Which of 10 crystals that contain zinc had a band gap of 2.1 eV, within 0.2 eV? The band gap was calculated for one candidate at a time with HSE06 in the unnamed plane-wave code. The calculations started from structures that had already been relaxed with r2SCAN. The mean atomic mass was already known for every candidate, as the table below lists.

| candidate | structure | mean atomic mass (u) |
|---|---|---|
| La2ZnSi | Amm2 | 93 |
| Zn2Cd3Te5 | R3m | 111 |
| Zn5Au | P-62m | 87 |
| Cu2ZnSnSe4 | I-42m | 78 |
| ZnO | rock salt | 41 |
| ZnO2 | Pa-3 | 32 |
| ZrTi2Zn3N6 | P31m | 39 |
| ZnAlInO4 | Imma | 39 |
| MgZnCdO3 | Cm | 42 |
| ZnCdTe2 | Pmn2_1 | 108 |

Earlier results for crystals that contain zinc showed that those with a higher mean atomic mass mostly had a smaller band gap, and this guided the choice.

First came Cu2ZnSnSe4, and its band gap turned out to be 0.6 eV. That was too low, so the next candidate had a lower mean atomic mass: MgZnCdO3, with 42 u. It gave 2.2 eV. That was close enough to 2.1 eV, so this crystal was the one the search had been looking for. It took two runs.